# What biaxial strain in the (10-10) plane brings YScAlN3 (P3m1) to the wanted mean nearest-neighbour distance

We look for the biaxial strain in the (10-10) plane that brings the mean nearest-neighbour distance of YScAlN3 (P3m1) to 2.1667 Å, allowing a deviation of 0.0020 Å. Each run uses PET-MAD-S 1.6 in UPET. The available settings are -2.4, -1.6, -0.8 and 0 %, and no other values can be run.

The search begins with a run at −1.6 %, which gives 2.1830 Å.

It is known that stretching a crystal usually moves its atoms apart. Since the value so far is too high, this points the search toward −2.4 %, and that setting gives 2.1668 Å. No more runs are needed, since this result is within the tolerance of the target.